Among 11 crystals of space group Cm, a crystal with a Young's modulus of 176.9 GPa, within 2.0 GPa, is sought. Candidates are calculated one after another with PET-OMat-S, using UPET.

The volume per atom of each candidate is known from earlier calculations and is listed below.

```
candidate,volume per atom (Å³)
CoCu,11.35
Al3Ga3Bi2SbAs3,27.72
In2CdSnAsP3,27.11
Mn2ZnCd3O6,15.23
Al4In2As5P,24.85
GeSn2C,22.46
In4BSb5,32.09
AlGa2As2N,18.84
Al3Ga2Sb2As3,26.01
Al4GaAs5,23.60
Al3Ga3Bi2N4,16.19
```

Among crystals of space group Cm, earlier results indicate that a larger volume per atom mostly goes with a lower Young's modulus. The search uses this as a guide.

1. The search starts with In4BSb5, for which the calculation gives 57.0 GPa.
2. This is below the target, so a crystal with a smaller volume per atom is taken next. The choice is CoCu, whose volume per atom is 11.35 Å³, and it gives 177.5 GPa.

With this result inside the tolerance, the search identifies this crystal as the one sought.